**Worked solution: matching the band gap of MgZnO2 (Pmn2_1) by choice of thickness of a film with (100) faces**

I want the thickness of a film with (100) faces at which MgZnO2 (Pmn2_1) has a band gap of 2.25 eV, to within 0.01 eV. To find it, I run PBEsol calculations in GPAW. I can only carry out calculations at 4.9, 6.5, 8.2 and 9.8 Å and at no other setting.

I start at 8.2 Å, which gives 2.15 eV. Too low. I need a second run to see which way to move, and at 6.5 Å I obtain 2.23 eV.

The last step went the right way but not far enough, so I go on to 4.9 Å. It gives 2.25 eV. This satisfies the tolerance, so no further run is needed.